Finding the biaxial strain in the (0001) plane that gives Li8GeO6 (R-3) a target mean nearest-neighbour distance

We want the biaxial strain in the (0001) plane at which Li8GeO6 (R-3) has a mean nearest-neighbour distance of 1.9258 Å, to within 0.0020 Å. The runs use PBEsol in VASP. The available settings are -0.8, 0, +0.8 and +1.6 %. There are no runs at any other setting.

The first calculation, at 0 %, yields 1.9160 Å. We know that stretching a crystal usually moves its atoms apart. With the current value too low, that points to +1.6 %, and the run there gives 1.9353 Å.

Draw a straight line through the last two points: it hits the target near +0.81 %. We take +0.8 %, the closest setting, and get 1.9257 Å. That is close enough to 1.9258 Å, within the tolerance, so the search ends after three runs.

The table below repeats each run from the text above, in chronological order.

```json
[
  {"strain (%)": 0, "mean nearest-neighbour distance (Å)": 1.9160},
  {"strain (%)": 1.6, "mean nearest-neighbour distance (Å)": 1.9353},
  {"strain (%)": 0.8, "mean nearest-neighbour distance (Å)": 1.9257}
]
```